Calculations with PBEsol in GPAW were used to find the biaxial strain in the (001) plane at which InTe (rock salt) attains a density of states near the Fermi level of 0.35 states/eV per atom, within 0.01 states/eV per atom. Only the values -3.6, -2.4, -1.2 and 0 % can be sampled in the calculations.

A first run was made at 0 % and gave 0.44 states/eV per atom. With the first run placed at the end of the range and its value found to be too high, the settings on one side were excluded. The calculation at -1.2 % followed and gave 0.43 states/eV per atom. Since the last step approached the target without reaching it, the setting was moved further, to -2.4 %, yielding 0.40 states/eV per atom. By a linear estimate, the target is reached at about -4.4 %. The run at the nearest setting, -3.6 %, yielded 0.34 states/eV per atom. This result is within the tolerance, so the search was concluded.